### Search over share of K replaced by Na for a target band gap of K2Ag4S3 (C2/m)

For K2Ag4S3 (C2/m), the question was at which share of K replaced by Na its band gap would equal 0.22 eV, within 0.01 eV. It was answered with rSCAN calculations run in VASP 6.6.1. Before these calculations, all structures were relaxed with r2SCAN. Runs were possible only at 0, 25, 50 and 100 %.

The first calculation was done at 100 % and gave 0.15 eV. The value from the first run, made at the edge of the available settings, was too low. This left settings on one side only. 50 % came next and gave 0.22 eV. The result matched the target of 0.22 eV within the tolerance, and no further runs were made.